Reaching a target density in FeCl3 (ReO3 type) through the pressure

The question is at which pressure the density of FeCl3 (ReO3 type) reaches 2.858 g/cm³, within 0.020 g/cm³. I answered it with PBE calculations in VASP 6.6.1. Runs are restricted to the following settings: 0, 2, 4, 6 and 8 GPa.

I started at 0 GPa, which gives 2.513 g/cm³. So far the value is too low. The next setting follows from the fact that pressure raises the density, which points to 4 GPa. Its result is 2.709 g/cm³.

The change was in the right direction but fell short, so I continued to 6 GPa, which gives 2.792 g/cm³. A straight line through the last two runs reaches the target at about 7.6 GPa. The nearest available setting is 8 GPa, which gives 2.869 g/cm³. This is close enough to 2.858 g/cm³, and the search ends after four runs.